This search goes through 16 crystals that contain gallium to find one whose longitudinal speed of sound is 5.421 km/s, within 0.200 km/s. Candidates are run one at a time with PET-OMAD-S in UPET 0.3.1.

The table below lists the volume per atom of every candidate, as known from earlier calculations.

| candidate | structure | volume per atom (Å³) |
|---|---|---|
| AlGaIn3As3P2 | Cm | 24.77 |
| Al2Ga2SbN3 | Cm | 16.23 |
| AlGa3Sb4 | P-4m2 | 28.67 |
| Al3Ga2Sb4As | Cm | 27.60 |
| Al2GaIn2Sb4As | C2 | 29.73 |
| Ga5InAs4P2 | Pm | 22.68 |
| ScGaN2 | Cm | 12.39 |
| AlGa2InSbAs3 | Pmm2 | 25.36 |
| Sc2GaN3 | I4/mmm | 10.66 |
| Al2Ga3Sb4As | Imm2 | 27.50 |
| GaPt | P2_13 | 14.72 |
| YSc3GaInN6 | Cm | 11.70 |
| Sc2AlGaN4 | P2/m | 10.01 |
| AlGa3SbP3 | R3m | 22.05 |
| Sc3Ga2InN6 | Cm | 10.90 |
| ScAlGa | Imma | 17.20 |

For crystals that contain gallium, earlier results suggest that the longitudinal speed of sound is mostly lower when the volume per atom is larger. The choice of candidates follows this trend.

1. For the first candidate, ScAlGa, the calculation gives 6.004 km/s.
2. The result is above the target. We move to a crystal with a larger volume per atom, AlGa3SbP3 at 22.05 Å³, and obtain 5.390 km/s.

Its result is within the tolerance, so the search stops here with this crystal as the answer.